Locating a prescribed band gap within crystals that contain selenium

The aim is to find, among 11 crystals that contain selenium, one with a band gap of 2.3 eV, within 0.1 eV. Candidates are calculated one after the other with B3LYP in PySCF 2.15.1. The geometries had been relaxed with PBEsol before the present calculations.

The following table gives the mean atomic mass of each candidate, known before the search.

| candidate | mean atomic mass (u) |
|---|---|
| ZnCdTeSe (Pmm2) | 96 |
| ZnCdSe2 (P3m1) | 84 |
| SnPb3Se4 (Pm-3m) | 132 |
| Pb4SeS3 (Pm) | 125 |
| HgCdSe2 (P3m1) | 118 |
| ZnSe (zinc blende) | 72 |
| Pb4Te2SeS (R3m) | 149 |
| K3BaSe2I (P4/mmm) | 77 |
| Zn4SeS3 (Pm) | 55 |
| Pb2TeSe (R-3m) | 155 |
| K3BaSe2Br (P4/mmm) | 70 |

Among crystals that contain selenium, a higher mean atomic mass has mostly gone with a smaller band gap in earlier results. The search uses this as a guide.

1. First, SnPb3Se4 is calculated. Result: 0.0 eV.
2. The value is too low. The candidate Zn4SeS3 has a lower mean atomic mass, 55 u, and its result is 3.3 eV.
3. A straight line through the two latest results gives a mean atomic mass of about 78 u. K3BaSe2I comes nearest with 77 u, and its result is 2.0 eV.
4. A straight line through the last two results puts the target at a mean atomic mass of about 72 u. Of the remaining candidates, ZnSe comes nearest (72 u) and gives 2.6 eV.

After four runs, the search stops without a result. The target was 2.3 eV. The results and the search rule place the mean atomic mass of the wanted crystal between 72 u and 77 u, and none of the remaining candidates has a mean atomic mass in this interval. The nearest value came from K3BaSe2I, at 2.0 eV.